Among 8 crystals that contain boron, one with a band gap of 4.47 eV, within 0.07 eV, is sought. The band gap is calculated for one candidate at a time at the rev-vdW-DF2 level with VASP.

The formation energy of each candidate, as known from earlier calculations, is listed in the following table.

\begin{tabular}{lrr}
\hline
candidate & structure & formation energy (eV/atom) \\
\hline
BN & zinc blende & -1.373 \\
ScB7N8 & Cmm2 & -1.024 \\
Ga5BN6 & P-62m & -0.302 \\
GaB5P2N4 & Amm2 & -0.035 \\
AlB5As6 & Pm & 0.043 \\
B6AsN5 & P-62m & -0.721 \\
B2SeC & R3m & 0.222 \\
InBSbN & Pmm2 & 0.241 \\
\hline
\end{tabular}

Earlier results for crystals that contain boron show that a higher formation energy mostly goes with a smaller band gap, and this trend is used to guide the choice of candidates.

For B6AsN5, chosen as the starting candidate, the band gap is found to be 0.77 eV. A lower formation energy is sought next because the value is too low, and BN, with a formation energy of -1.373 eV/atom, gives 4.51 eV. This result is within the tolerance, so this crystal was identified as the one sought.